# Selecting a crystal with a target transverse speed of sound from crystals of space group Cm that contain tellurium

From 12 crystals of space group Cm that contain tellurium, a crystal with a transverse speed of sound of 1.319 km/s, within 0.020 km/s, was sought. Each candidate was calculated individually with MACE-MPA-0+D3(BJ) in MACE. The table below lists the mean atomic mass, known in advance for each candidate.

| candidate | mean atomic mass (u) |
|---|---|
| MgZnHgTe3 | 112.2 |
| Cd4Te2SeS | 102.0 |
| MgBeCd2Te4 | 96.1 |
| Ag2HgSiTe3Se | 113.3 |
| Mg2Cd6Te3Se4S | 90.9 |
| Hg7Te5Se2 | 157.1 |
| Hg7Te5SeS | 153.8 |
| HgCdTe2 | 142.1 |
| ZnCdHgTe3 | 126.9 |
| In3Sb3Te4SeS4 | 95.2 |
| ZnBeHgTe3 | 109.6 |
| Hg7Te5S2 | 150.4 |

For crystals of space group Cm that contain tellurium, previous results indicated that a higher mean atomic mass was mostly accompanied by a lower transverse speed of sound. This trend was used to choose the next candidate.

The first candidate was Hg7Te5S2, for which the transverse speed of sound came out as 1.232 km/s. As the last result was too low, the search moved to a lower mean atomic mass and took HgCdTe2 (142.1 u), giving 1.325 km/s. This value agreed with the target of 1.319 km/s within the tolerance, and the crystal was taken as the one sought.